Calculations with LDA in CP2K, made for one candidate at a time, are used to identify which of 9 crystals that contain tin has a mean nearest-neighbour distance of 2.8028 Å, within 0.0300 Å.

For all candidates, the mean atomic mass is known already, as listed here.

```
candidate,mean atomic mass (u)
GeSn (Imm2),96
Si5Ge6Sn (Pmm2),58
SiSn (Cc),73
CdSnTeSe (P4mm),109
Cu2Sn3 (P6_3/mmc),97
Cd6Sn2TeSe7 (Pm),100
Sn4Se3S5 (P3m1),73
Si3Sn2C3 (Cm),45
Sn2INF4 (Pmmm),57
```

For crystals that contain tin, earlier results indicate that the mean nearest-neighbour distance is mostly larger where the mean atomic mass is higher. This trend guides the choice.

1. First in line is Sn4Se3S5. Its calculated mean nearest-neighbour distance is 2.6066 Å.
2. The value is below the target. Moving to a higher mean atomic mass, the search turns to GeSn (96 u), which gives 2.5739 Å.
3. Against expectation from the mean atomic mass, the value for GeSn lies further from the target. Other factors evidently play a part, and the search continues. Because the last result is too low, CdSnTeSe is chosen next for its higher mean atomic mass, 109 u. It yields 2.8399 Å.
4. The last two results, on a straight line, point to a mean atomic mass near 107 u. Among the candidates not yet calculated, Cd6Sn2TeSe7 (100 u) lies nearest and gives 2.8048 Å.

In total four runs were needed to find the crystal that was looked for.